I searched 14 crystals of space group C2/m for a mean nearest-neighbour distance of 2.631 Å within 0.030 Å. The mean nearest-neighbour distance of each candidate was computed individually with PET-OMat-S in UPET. The search draws on the known mean atomic mass of each candidate, given in this table.

| candidate | mean atomic mass (u) |
|---|---|
| Zn2Ni3Sn2 | 78 |
| LuScMn4O8 | 41 |
| CsYMg8 | 42 |
| W5Mo2 | 159 |
| Ru3OsSb8 | 122 |
| La4C2N5 | 59 |
| Hf6TaSi7 | 103 |
| Co4Ru | 67 |
| Ru3OsAs8 | 91 |
| Ta2NiSnO8 | 56 |
| Al2Cu2Pt | 75 |
| Li3Al2NiO6 | 19 |
| Ru3OsP8 | 62 |
| Zr3HfN4 | 64 |

Among crystals of space group C2/m, a higher mean atomic mass has mostly gone with a larger mean nearest-neighbour distance in earlier results. This guided the choice of candidates. I began with Ru3OsP8, which gave 2.291 Å. As the result was below the target, the next candidate needed a higher mean atomic mass. Ru3OsAs8, with 91 u, gave 2.468 Å. From the last two results, a linear estimate pointed to a mean atomic mass of about 118 u. Among the remaining candidates, Ru3OsSb8 was closest, with 122 u, and its result was 2.654 Å. Its value matches the target of 2.631 Å within the tolerance, so this is the crystal I was looking for.